### Finding the biaxial strain in the (001) plane that gives NbMoSi2Ge2 (Pm) a chosen in-plane stress

At which biaxial strain in the (001) plane does the in-plane stress of NbMoSi2Ge2 (Pm) come to -2.5 GPa? The tolerance is 0.5 GPa. To answer this, I ran PBE calculations in Quantum ESPRESSO. The set of possible settings is -1.5, -0.75, +0.75 and +1.5 %, and no others can be run.

I started at +1.5 %. This gives 4.7 GPa. So far the result is too high. Since more stretching needs more tensile stress, the next setting should be -0.75 %. The run with -0.75 % gives -2.6 GPa. The target of -2.5 GPa is met within the tolerance. The search took two runs.